Looking through crystals that contain caesium for a target band gap

Finding which of the 8 crystals that contain caesium has a band gap of 3.25 eV, within 0.07 eV, meant calculating the candidates one after the other, which I did with HSE06 in VASP. From earlier calculations, the volume per atom of each candidate is already known, as the table below shows.

```
candidate    structure  volume per atom (Å³)
CsI           P6_3/mmc                  73.6
CsH          rock salt                  32.4
Cs2SnI6          Fm-3m                  46.1
CsBr       zinc blende                  68.5
CsH        zinc blende                  42.7
CsI          rock salt                  59.0
CsCl       zinc blende                  59.6
CsI        zinc blende                  83.5
```

In earlier results for crystals that contain caesium, the ones with a larger volume per atom mostly have a larger band gap too, so I picked candidates with that in mind. To begin with I took CsI (P6_3/mmc), which gave 4.66 eV. This was too high, which called for a smaller volume per atom. I chose CsI (rock salt) at 59.0 Å³, and the result was 4.87 eV. The rule of thumb failed for CsI (rock salt), whose result lay further from the target, so the volume per atom alone does not settle it. The search continued from that point. Being too high, the result pointed to a crystal with a smaller volume per atom. That was CsH (zinc blende), at 42.7 Å³, with a result of 3.78 eV. A linear estimate from the last two results gives a volume per atom of roughly 34.8 Å³, so I took CsH (rock salt), the nearest of those left at 32.4 Å³, and got 3.25 eV. That matches 3.25 eV, so this crystal is the one the search was after.